The task is to find the biaxial strain in the (100) plane at which BaTiO3 (Amm2) has a band gap of 4.28 eV, to within 0.03 eV. The band gap is calculated with G0W0@PBEsol in VASP. The structures used here come from an earlier relaxation with PBE. The available settings are -2.4, -1.2, 0, +1.2 and +2.4 %, and no other values can be run.

The first run, at 0 %, gives 4.10 eV. This is too low, and a single run does not show which way to go, so a second run is made at +2.4 %. It gives 4.44 eV. A linear estimate based on the last two runs gives about +1.3 %. Running at the nearest setting, +1.2 %, yields 4.26 eV. This is within the tolerance of the target, so the search ends here.

The table below lists every run described above, in the order in which it was made.

```
strain (%)	band gap (eV)
0	4.10
2.4	4.44
1.2	4.26
```